Task: find the pressure at which the change in volume per atom of TaVO5 (Pm) reaches -7.07 %, within 0.30 %. Calculations with PBE in Quantum ESPRESSO answer this. Runs are possible only at 1.5, 3, 4.5 and 6 GPa.

A first calculation at 3 GPa returns -3.80 %. Above target. A second run at 4.5 GPa is needed to see the direction, and it gives -5.49 %.

A straight line through the last two runs reaches the target near 5.9 GPa. The nearest available setting is 6 GPa, which gives -7.04 %. This lies within the tolerance. Done in three runs.